The task is to find which of 8 crystals of space group P-3m1 has a formation energy of −1.00 eV/atom, within 0.09 eV/atom. The formation energy is calculated for one candidate at a time with LDA in VASP.

Earlier calculations have already provided the volume per atom of these candidates. They are listed here.

| candidate | volume per atom (Å³) |
|---|---|
| Ga2TeSe | 26.2 |
| Mg2ZnO3 | 9.2 |
| BaSrPt2As2 | 23.8 |
| ReMo2O9 | 13.3 |
| Co2NiGe6 | 14.3 |
| TiMoN2 | 9.4 |
| LaLu2YO6 | 14.8 |
| Na3LiS4 | 19.1 |

Among crystals of space group P-3m1, a larger volume per atom has mostly gone with a higher formation energy in earlier results, and the search uses this to choose the next candidate.

First up is Ga2TeSe, with a result of −0.39 eV/atom. Too high, so we choose a smaller volume per atom. The next candidate is BaSrPt2As2 (23.8 Å³), which gives −1.00 eV/atom. That settles it after two runs: this crystal is the one we were looking for.